Using VASP with PBE, we determine the thickness of a film with (100) faces at which the work function of TaNbN2 (Imm2) comes to 4.23 eV, allowing a tolerance of 0.01 eV. The crystal structures had been relaxed with PBEsol before these calculations. Runs are limited to 4.4, 5.9, 7.3 and 8.8 Å, and no intermediate settings are available.

Starting at 8.8 Å, we obtain 4.26 eV. A value that is too high at the outermost setting leaves only one direction for the search. The next run therefore used 5.9 Å, and the value obtained was 4.20 eV. Since the results at 5.9 Å and 8.8 Å bracket the target, we choose 7.3 Å, which lies between the two, and obtain 4.23 eV. This agrees with the target of 4.23 eV within the tolerance, and the search ends after three runs.